At what biaxial strain in the (0001) plane does the minimum direct gap of BN (P6_3/mmc) reach 4.522 eV within 0.020 eV? Runs with LDA (VWN) in FLEUR settle this. The crystal structures had been relaxed beforehand with r2SCAN+rVV10. Calculations are available only at -2.4, -1.2, 0, +1.2 and +2.4 %, so the answer must be chosen from these settings.

A first calculation at -2.4 % yields 4.602 eV.
A value above the target at the extreme first setting leaves only the settings on one side. Of these, -1.2 % comes next and yields 4.510 eV.
With this result inside the tolerance, the search stops.
An interpolation between runs gives about -1.36 % as the setting for exactly 4.522 eV.